This search seeks the strain along [0001] under uniaxial stress at which the minimum direct gap of GaN (wurtzite) equals 3.018 eV within 0.020 eV, computed with HSE06@PBE in GPAW 26.7.0. Before these calculations, each structure was relaxed with PBEsol. The accessible settings are restricted to 0, +0.8, +1.6 and +2.4 %.

The first run, at 0 %, gives 3.208 eV.

An end setting was tried first, and its result exceeded the target. Settings on one side are left, so +0.8 % is run next, yielding 3.132 eV.

Continuing beyond the last setting to +1.6 % gives 3.050 eV.

The last step did not go far enough. The next run, at +2.4 %, gives 2.963 eV.

No available setting reaches the target of 3.018 eV within tolerance. The results for the neighbours +1.6 % and +2.4 % lie on either side, with +1.6 % closest at 3.050 eV. A straight line between them meets the target at about +1.89 %.

The following table collects all runs above, in order of execution.

```
strain (%)  minimum direct gap (eV)
0                             3.208
0.8                           3.132
1.6                           3.050
2.4                           2.963
```